**Finding the share of In replaced by Al that gives GaIn2Sb2P (I-4m2) a chosen density**

We want the density of GaIn2Sb2P (I-4m2) to come to 5.1 g/cm³, within 0.1 g/cm³, and ask which share of In replaced by Al achieves this. The answer comes from r2SCAN calculations in the unnamed code. Only the settings 0, 25, 50, 75 and 100 % are open to calculation, and no values in between can be tried.

The first run, at 0 %, gives 5.3 g/cm³. Starting at an end of the range gave a value that was too high. That leaves a single direction to search in, and the next choice is 50 %. It yields 4.8 g/cm³. The last two points, joined by a straight line, reach the target at about 20 %. At 25 %, the nearest setting, the result is 5.1 g/cm³. This meets the tolerance, and no further runs are needed.